Goal: the biaxial strain in the (001) plane where Y2Re4SiGeC2 (Amm2)'s mean nearest-neighbour distance comes to 2.2116 Å, within 0.0010 Å. Calculations are done with PBEsol in VASP. The available settings are -1.6, -0.8, 0, +0.8 and +1.6 %, and no others.

The first run is at 0 %. It gives 2.2008 Å. The current value is too low. Physics tells us that stretching a crystal usually moves its atoms apart. This points to +0.8 %, which gives 2.2063 Å. From the last two runs, a straight line puts the target at about +1.57 %. The nearest setting is +1.6 %. There we get 2.2117 Å. The value lies within the tolerance, so we stop.

The table below lists all runs in the order in which they were made.

```
strain (%)	mean nearest-neighbour distance (Å)
0	2.2008
0.8	2.2063
1.6	2.2117
```